Which of 14 crystals of four elements has an effective hole mass of 0.606 mₑ, within 0.060 mₑ? We calculate the effective hole mass one candidate at a time with LAK in VASP. We relax the crystal structures with r2SCAN before these calculations.

For each candidate, we already know the minimum direct gap from previous calculations. The table collects these values.

```
candidate,structure,minimum direct gap (eV)
TaInPb2O6,I4/m,3.080
Cd2AgCCl,P4/mmm,1.255
Al5SbAs3P,Cm,1.712
KHf2BiS6,P4/mmm,0.822
LaLuSc2O6,P-3m1,3.612
ZrHfPb2O6,P4mm,3.044
Si2GeSnO8,Pm,3.538
Al3InSb2P2,R3m,1.173
Sc3AlInN5,R3m,2.276
AlGaSb4N6,Cm,1.566
Lu2YScO6,R3,4.702
LuYAl2O6,P2_1/c,3.727
BaSrPt2O6,P-6m2,2.421
K2AgSbBr6,Fm-3m,2.389
```

Earlier results for crystals of four elements suggest a rule of thumb. If the minimum direct gap is larger, the effective hole mass is mostly larger as well, and this steers the search. First comes Al3InSb2P2, with a result of 0.266 mₑ. This is too low, so we move to a crystal with a larger minimum direct gap: Al5SbAs3P, with 1.712 eV. It gives 0.373 mₑ. From the last two points, a straight line gave about 2.886 eV for the minimum direct gap at the target. ZrHfPb2O6, with 3.044 eV, was nearest among those left and gave 0.626 mₑ. That makes this crystal the one we want, and we stop here.